Among 14 crystals that contain barium, we seek one whose bulk modulus equals 28.8 GPa within 3.0 GPa. The bulk modulus is computed with PET-OMat-S+D3(BJ) in UPET, for a single candidate per run. For each candidate, the mean nearest-neighbour distance is known from previous calculations, as listed here.

```
candidate   structure  mean nearest-neighbour distance (Å)
BaO         rock salt                               2.7849
BaCa2AsP         P4mm                               2.8456
KBaI3            Pnma                               3.4242
Ba3SrS6          Imm2                               2.6635
BaNb2P2O11       R-3m                               1.7416
Ba3Se2S         P-6m2                               3.2507
BaSe3          P4/mbm                               2.8608
BaS         rock salt                               3.1945
BaSe3            Cmcm                               2.6150
KBaI3             R-3                               3.4216
BaSe        rock salt                               3.3043
BaCl2           P-62m                               3.1510
Ba2PI            R-3m                               3.3068
BaSr2AsP         P4mm                               2.9660
```

Earlier results for crystals that contain barium show that those with a larger mean nearest-neighbour distance mostly have a lower bulk modulus. This guides the choice of the next candidate.

The first candidate is Ba3SrS6. Its bulk modulus comes out as 39.3 GPa. We are above the target and go to a larger mean nearest-neighbour distance: the calculation for BaSe3 (P4/mbm), with a mean nearest-neighbour distance of 2.8608 Å, yields 45.0 GPa. The result for BaSe3 (P4/mbm) moved away from the target, against the rule of thumb. So the mean nearest-neighbour distance is not all that counts. We continue the search. Since we are above the target, we move to a larger mean nearest-neighbour distance. BaS, at 3.1945 Å, gives 43.3 GPa. The result is above the target. We therefore choose a candidate with a larger mean nearest-neighbour distance, namely KBaI3 (R-3) (3.4216 Å), and obtain 11.3 GPa. From a linear estimate through the two most recent results, the target should lie at a mean nearest-neighbour distance of about 3.2974 Å. The next candidate is BaSe, with 3.3043 Å, and it gives 38.4 GPa. Joining the two latest results by a straight line, we expect the target near a mean nearest-neighbour distance of 3.3459 Å. We take Ba2PI, whose mean nearest-neighbour distance of 3.3068 Å is nearest, and obtain 27.0 GPa. The search is complete: this is the crystal we were after, found after six runs.